### Determination of the strain along [010] under uniaxial stress at which Ti4MoCN4 (Imm2) reaches a target density

Target: density of Ti4MoCN4 (Imm2) equal to 6.013 g/cm³, tolerance 0.006 g/cm³. Variable: strain along [010] under uniaxial stress. Method: PBE. Program: the unnamed code. Runs are available only at the following settings: 0, +0.75, +1.5 and +2.25 %.

The initial calculation at 0 % yields 6.030 g/cm³. The current result is too high. It is known that stretching a crystal usually lowers its density. Accordingly, +1.5 % is chosen next. Result: 5.973 g/cm³. A straight line through the two most recent results crosses the target at approximately +0.45 %. Calculated at +0.75 %: 6.001 g/cm³. Since the target of 6.013 g/cm³ lies between the results for the adjacent settings 0 % and +0.75 %, and neither is within the tolerance, the search stops here. Best result: +0.75 %, with 6.001 g/cm³. The straight line joining both results crosses the target at roughly +0.44 %.